I ran PBEsol in VASP to find the pressure at which Ga2TeS (P4/mmm) reaches a mean nearest-neighbour distance of 2.7297 Å. The tolerance was 0.0020 Å. Any run would have to use one of 0, 1, 2, 3 and 4 GPa.

Starting at 1 GPa, I got 2.7525 Å. The current value is too high. The relevant fact here is that pressure usually brings the atoms closer together. Following it, the next setting is 2 GPa. That run gives 2.7401 Å. The linear estimate from the last two runs is about 2.8 GPa. I used 3 GPa, the closest setting, and got 2.7285 Å. That is close enough to the target of 2.7297 Å, and I stopped there.